## Searching crystals of four elements for a target minimum direct gap

Among 13 crystals of four elements, one with a minimum direct gap of 2.6 eV to within 0.1 eV is sought. Each candidate in turn is calculated with PBEsol in Quantum ESPRESSO 7.5. Previous calculations provide the formation energy for all candidates.

```
candidate,structure,formation energy (eV/atom)
K2GePbO4,C2,-1.6029
Ta2GeSnO8,P-4m2,-2.1206
Zr4NiPt3Ge4,R3m,-0.9694
AlGa4As3P2,R3m,-0.3654
Cd4TeSeS2,P-4m2,-0.5203
ZnCdGe4O10,Amm2,-1.5383
Sr2MoPbO6,Fm-3m,-2.1335
KScTi2O6,Pmm2,-3.0546
Ga4CdAs4S,R3m,-0.3711
Ba3HfTi2O9,Cm,-3.3062
GaCuTeSe,Cc,-0.3253
AlGa3InP5,R3m,-0.3795
ZrHfPb2O6,I4mm,-2.5866
```

Since earlier results for crystals of four elements mostly pair a higher formation energy with a smaller minimum direct gap, the candidates are chosen accordingly. The search starts with Cd4TeSeS2, which gives 0.4 eV. The result is too low. The next candidate therefore has a lower formation energy: ZrHfPb2O6, at −2.5866 eV/atom, which gives 2.6 eV. The result agrees with 2.6 eV within the tolerance, which identifies this crystal as the one sought.